# Adjusting biaxial strain in the (0001) plane to reach a target in-plane stress for WP (WC type)

Using PET-OMat-S in UPET 0.3.1, I search for the biaxial strain in the (0001) plane that gives WP (WC type) an in-plane stress of −5.91 GPa, with a tolerance of 1.00 GPa. Runs are possible at -3, -1.5, +1.5 and +3 %, and at no settings outside this list.

The run at +1.5 % comes first and gives 5.58 GPa. At this point the result was too high. It is known that more stretching needs more tensile stress, so the next run used −3 % and gave −11.72 GPa.

The straight line through the last two results crosses the target at about −1.5 %. At the nearest setting, −1.5 %, I get −5.97 GPa. The value is within the tolerance, which completes the search in three runs.

For reference, here are all the runs from this workflow in the order in which they were carried out.

| strain (%) | in-plane stress (GPa) |
|---|---|
| 1.5 | 5.58 |
| −3 | −11.72 |
| −1.5 | −5.97 |